Which of 15 crystals that contain magnesium has a Young's modulus of 117.8 GPa, within 10.0 GPa? The Young's modulus is calculated for one candidate at a time. The calculations use PBEsol in VASP. For each candidate, the formation energy has already been calculated. The values are collected below.

```
candidate        structure  formation energy (eV/atom)
BaMg2Bi2             P-3m1                      -0.650
Mg2Pt3O8              R-3m                      -1.291
MgAg6Cl8             Fm-3m                      -0.717
MgCd3Te2SeS           Pmm2                      -0.610
Mg3SbAs               Cmme                      -0.337
Mg2ZnCdTeSO2            Pm                      -1.264
MgSiO3                 R3c                      -2.771
NaMgSb              P4/nmm                      -0.506
SrMgTi2O6            Fm-3m                      -2.951
Na2MgSnSe3S             Cm                      -0.851
CaMgO4              P2_1/c                      -1.906
Mg2Zn2Te3Se             Pm                      -0.629
BaMgGe        half-Heusler                      -0.356
MgHgSe2                R3m                      -0.696
Mg4SiSnO8             P3m1                      -2.515
```

Earlier results cover crystals that contain magnesium. In them, the Young's modulus is mostly lower where the formation energy is higher. This helps decide which candidate to try.

First comes MgHgSe2. Its result is 39.1 GPa.

The value falls short. So the search moves to a lower formation energy. Next is Mg2Pt3O8, with -1.291 eV/atom. It yields 117.2 GPa.

That is close enough to 117.8 GPa. So this crystal is the answer. It took two runs.